# Screening crystals that contain lithium by band gap

Which of 11 crystals that contain lithium has a band gap of 2.323 eV, within 0.200 eV? Candidates are calculated one at a time with LDA using FLEUR MaX-R8.1. Geometries were taken from a PBEsol relaxation done beforehand. Below is the mean atomic mass of each candidate, known before the search.

| candidate | structure | mean atomic mass (u) |
|---|---|---|
| Li2AgSb | Heusler | 61 |
| NaLiTaNbO6 | R3 | 40 |
| LiCl | wurtzite | 21 |
| KLiSe | P4/nmm | 42 |
| LiAg2 | P6/mmm | 74 |
| Li2AlGaO4 | C2/m | 22 |
| Li2Zn2AsP | P-4m2 | 42 |
| Li8TeS3 | Pm-3m | 23 |
| Li2Sn5 | P4/mbm | 87 |
| LiSc2Co | Heusler | 39 |
| Li3In2 | R-3m | 50 |

Earlier results for crystals that contain lithium show a trend. Those with a higher mean atomic mass mostly have a smaller band gap. This trend guides the choice of candidates.

For LiAg2, the first candidate, the band gap is 0.000 eV.

The result is below the target. The next candidate should have a lower mean atomic mass. That is Li3In2, at 50 u, which gives 0.000 eV.

The value is too low. The next crystal, Li8TeS3, has a lower mean atomic mass of 23 u. The result is 2.327 eV.

This crystal reaches 2.323 eV within the tolerance. The search stops here.